Target: density of states near the Fermi level of 0.38 states/eV per atom, within 0.02 states/eV per atom, among 10 crystals of space group P6_3/mmc that contain nitrogen. Method r2SCAN, program unnamed, one candidate per run. The mean atomic mass, already known, is listed for each candidate:

```json
[
  {"candidate": "Ti2SiN", "mean atomic mass (u)": 34.46},
  {"candidate": "Ti2AlN", "mean atomic mass (u)": 34.18},
  {"candidate": "CdWN2", "mean atomic mass (u)": 81.07},
  {"candidate": "TaN", "mean atomic mass (u)": 97.48},
  {"candidate": "CuAgN", "mean atomic mass (u)": 61.81},
  {"candidate": "Zr2RuN", "mean atomic mass (u)": 74.38},
  {"candidate": "YTaN2", "mean atomic mass (u)": 74.47},
  {"candidate": "WMoN2", "mean atomic mass (u)": 76.95},
  {"candidate": "Nb2AlN", "mean atomic mass (u)": 56.70},
  {"candidate": "Zr2TiN", "mean atomic mass (u)": 61.08}
]
```

Earlier results for crystals of space group P6_3/mmc that contain nitrogen show that those with a higher mean atomic mass mostly have a lower density of states near the Fermi level. This trend, which holds for crystals of space group P6_3/mmc that contain nitrogen, was used to guide the choice. First run, YTaN2: density of states near the Fermi level 0.03 states/eV per atom. This is too low, so a crystal with a lower mean atomic mass is taken next: Ti2SiN, with 34.46 u. It gives 0.33 states/eV per atom. Too low. Next is Ti2AlN, whose mean atomic mass is lower (34.18 u). Result: 0.45 states/eV per atom. No untried candidate lies between 34.18 u and 34.46 u in mean atomic mass, which is the range indicated for the wanted crystal by the results and the search rule. The search was therefore stopped after three runs. Closest value recorded: 0.33 states/eV per atom, for Ti2SiN.